# Target minimum optical phonon frequency within crystals of space group P3m1

This search goes through 12 crystals of space group P3m1, one at a time, until one shows a minimum optical phonon frequency of 22.6 cm⁻¹ within 2.0 cm⁻¹. Method: SevenNet-l3i5+D3(BJ) in SevenNet.

Known volume per atom of the candidates, taken from earlier calculations:

\begin{tabular}{lr}
\hline
candidate & volume per atom (Å³) \\
\hline
Sn4SeS7 & 23.367 \\
Si5PbC6 & 11.411 \\
GaAlP2 & 20.198 \\
Sn2I3Br & 38.641 \\
Zn2CdHgS4 & 22.465 \\
LaAgSeO & 23.113 \\
HgPb2I6 & 39.596 \\
NaInBr4 & 27.878 \\
ScIn3N4 & 15.336 \\
LaAgTeO & 25.376 \\
CuAgI2 & 30.152 \\
LaAgSO & 21.579 \\
\hline
\end{tabular}

For crystals of space group P3m1, earlier calculations found a lower minimum optical phonon frequency mostly where the volume per atom is larger. The next candidate is picked on that basis.

A first calculation for LaAgTeO gives 49.2 cm⁻¹. The value lies above the target. A larger volume per atom is called for, and CuAgI2, at 30.152 Å³, gives 22.1 cm⁻¹. Close enough to 22.6 cm⁻¹, so this crystal is the one looked for.